# A target lattice parameter a among crystals with the rock-salt structure

Which of 12 crystals with the rock-salt structure has a lattice parameter a of 5.0257 Å, within 0.0400 Å? Candidates are calculated one at a time, using SevenNet-l3i5 in SevenNet.

For every candidate, the mean atomic mass is already known:

| candidate | mean atomic mass (u) |
|---|---|
| ZnSe | 72.18 |
| AgF | 63.43 |
| LiBr | 43.42 |
| MgTe | 75.95 |
| ErS | 99.66 |
| ZnTe | 96.49 |
| ScS | 38.51 |
| LaSb | 130.34 |
| CuSe | 71.26 |
| ZnS | 48.72 |
| YN | 51.46 |
| ZnO | 40.69 |

The choice is guided by earlier results for crystals with the rock-salt structure. There, a higher mean atomic mass usually means a larger lattice parameter a.

The first candidate is LaSb. Its lattice parameter a comes out at 6.5462 Å.

Too high. YN, with a lower mean atomic mass of 51.46 u, comes next. It yields 4.9209 Å.

A straight line through the last two results points to a mean atomic mass of roughly 56.55 u. Among those left, AgF is nearest with 63.43 u. Its result is 5.0250 Å.

The result matches 5.0257 Å. This crystal is the answer.